## Selecting a crystal from crystals that contain niobium by its mean nearest-neighbour distance

Which of 12 crystals that contain niobium has a mean nearest-neighbour distance of 2.54 Å, within 0.03 Å? The mean nearest-neighbour distance is calculated for one candidate at a time with r2SCAN in the unnamed plane-wave code.

The mean atomic mass of each candidate is already known and is listed below.

```
candidate     structure  mean atomic mass (u)
NbCr2       cubic Laves                 65.63
Zr3NbO8            Pmmm                 41.21
TaNbP2           P4/mmm                 83.95
TaNbRu2            P4mm                119.00
ZrHfNb2N4          Cmmm                 63.94
ZrTa2NbSi8         Amm2                 64.23
Hf2NbC2N           P3m1                 81.32
Ti2NbPt         Heusler                 95.93
SrCaNb2O6        P4/mmm                 40.95
Nb2Si3C5           Imm2                 33.01
TaNbAl6            Cmmm                 54.47
NbCuN2             R-3m                 46.12
```

Earlier results for crystals that contain niobium show that those with a higher mean atomic mass mostly have a larger mean nearest-neighbour distance. The next candidate is chosen with this in mind.

1. Starting with SrCaNb2O6, the calculated mean nearest-neighbour distance is 2.17 Å.
2. The last result falls short of the target, so NbCr2 is calculated next, with a higher mean atomic mass of 65.63 u. It gives 2.58 Å.
3. From the last two points, a straight line predicts a mean atomic mass of roughly 63.22 u. The nearest remaining crystal is ZrHfNb2N4, with 63.94 u. It yields 2.23 Å.
4. Because the value is too low, the search turns to ZrTa2NbSi8, which has a higher mean atomic mass (64.23 u). The calculation gives 2.52 Å.

This crystal is the one that was looked for, so the search ends here.